**Target minimum direct gap for ZnCl2 (R-3m) and the number of layers that yields it**

Target: a minimum direct gap of 4.11 eV for ZnCl2 (R-3m), within 0.02 eV. The number of layers is varied. Runs use LDA in FLEUR. Relaxation of the structures was done earlier, with rev-vdW-DF2. Runs are available only at 1, 2, 3 and 4 layers.

Run 1 at 1 layer gives 4.33 eV. The first run sat at an extreme setting and came out too high. That leaves settings on one side only. 3 layers is next. It gives 4.02 eV. The target lies between the results at 1 layer and 3 layers. So the next run is at 2 layers, between them. It gives 4.11 eV. This is within the tolerance. The search ends.